**Tuning the biaxial strain in the (0001) plane to reach a chosen minimum direct gap for Al3P2N (P3m1)**

The exercise asked at which biaxial strain in the (0001) plane the minimum direct gap of Al3P2N (P3m1) reached 0.321 eV, within 0.020 eV. Calculations with r2SCAN in VASP 6.6.1 were used to answer it. The available settings were -3, -1.5, 0, +1.5 and +3 %, and no calculations were made between or beyond them.

The first run, at 0 %, gave 0.590 eV. As the first value was too high and its trend unknown, a second run was made at +3 %, which gave 0.744 eV. The last step went the wrong way, so the next run was made on the other side, at −3 %. It gave 0.320 eV. The result was close enough to 0.321 eV, within the tolerance, and the search stopped here. By interpolation, the setting for exactly 0.321 eV was about −2.99 %.